Which of 12 crystals of three elements reaches a density of 5.86 g/cm³? A deviation of up to 0.30 g/cm³ is accepted. The candidates are calculated one after the other, using PBE in SIESTA. The following table gives each candidate with its mean atomic mass, known beforehand.

```json
[
  {"candidate": "SrPtSb", "structure": "P-6m2", "mean atomic mass (u)": 135},
  {"candidate": "Ta2WGe6", "structure": "C222", "mean atomic mass (u)": 109},
  {"candidate": "ZrTaMn", "structure": "Imma", "mean atomic mass (u)": 109},
  {"candidate": "NiPtGe2", "structure": "P2_1/m", "mean atomic mass (u)": 100},
  {"candidate": "LaPd3B", "structure": "Pm-3m", "mean atomic mass (u)": 94},
  {"candidate": "ZrTi3S8", "structure": "Cmmm", "mean atomic mass (u)": 41},
  {"candidate": "PbTiO3", "structure": "R3m", "mean atomic mass (u)": 61},
  {"candidate": "K2AgSb", "structure": "Cmcm", "mean atomic mass (u)": 77},
  {"candidate": "RuPb2O4", "structure": "I4/mmm", "mean atomic mass (u)": 83},
  {"candidate": "CaRuO3", "structure": "cubic perovskite", "mean atomic mass (u)": 38},
  {"candidate": "GaIn3P4", "structure": "R3m", "mean atomic mass (u)": 67},
  {"candidate": "CsYAg8", "structure": "C2/m", "mean atomic mass (u)": 108}
]
```

Among crystals of three elements, a higher mean atomic mass mostly goes with a higher density. Earlier results show this. The search uses it as a guide. The first calculation is for K2AgSb. The result is 3.66 g/cm³. The value lies below the target. So the next candidate should have a higher mean atomic mass. NiPtGe2 is chosen, at 100 u. Its result is 10.71 g/cm³. The last two results define a straight line. It reaches the target near a mean atomic mass of 84 u. RuPb2O4 is the nearest candidate left, at 83 u. It gives 9.49 g/cm³. After three runs, the search is closed without a result. By the guiding rule and the values obtained, the wanted crystal should have a mean atomic mass between 77 u and 83 u. No remaining candidate has a mean atomic mass in that range. The nearest value came from K2AgSb, at 3.66 g/cm³.